The aim of this part of the work was to locate the share of Rb replaced by K for which the volume per atom of Rb2Pd3Te4 (Fddd) equals 30.555 Å³ within a tolerance of 0.070 Å³. The calculations were carried out with MACE-MPA-0 in MACE 0.3.16. Since runs are possible only at 0, 25, 50, 75 and 100 %, the answer is restricted to these values.

We began at 0 %, where the calculation yields 31.965 Å³. With the first run at the edge of the range giving too high a value, the search could continue in one direction only, and the run at 50 % then gave 31.302 Å³.

Because the value moved towards the target but fell short, we went on to 75 %, where the calculation yields 30.981 Å³. Although the change went the right way, it was too small, and the next calculation was therefore made further on, at 100 %. It yields 30.567 Å³. The result is thus within the tolerance, and the search concluded after four runs in total.